Finding a crystal with a chosen band gap among crystals of three elements

The task is to pick from 9 crystals of three elements the one whose band gap comes within 0.100 eV of 1.269 eV. Calculations with PBEsol+D3 in SIESTA 5.4.2 are run for one candidate at a time. The crystal structures used here had been relaxed beforehand with another method, PBEsol.

The mean atomic mass is already known for every candidate and is listed in the table below.

| candidate | structure | mean atomic mass (u) |
|---|---|---|
| GeSiC2 | R3m | 31 |
| Al2GaN3 | Cm | 28 |
| CuBiS2 | Pnma | 84 |
| Ca3AsN | Pnma | 42 |
| MgZn4S5 | I-4 | 45 |
| Cd7HgS8 | Cm | 78 |
| SiGeO4 | P2_1/c | 27 |
| AlGaS3 | Cm | 39 |
| Li3PO4 | Pnma | 14 |

Earlier results for crystals of three elements show that mean atomic mass and band gap mostly move in opposite directions, so that a higher mean atomic mass tends to go with a smaller value of band gap. We use this to guide the choice among the candidates.

We start with Ca3AsN, for which the calculation gives 0.862 eV. Since the result is too low, we choose GeSiC2, whose mean atomic mass of 31 u is lower. The calculation gives 1.329 eV. We have therefore found the crystal we were looking for, after two runs in total.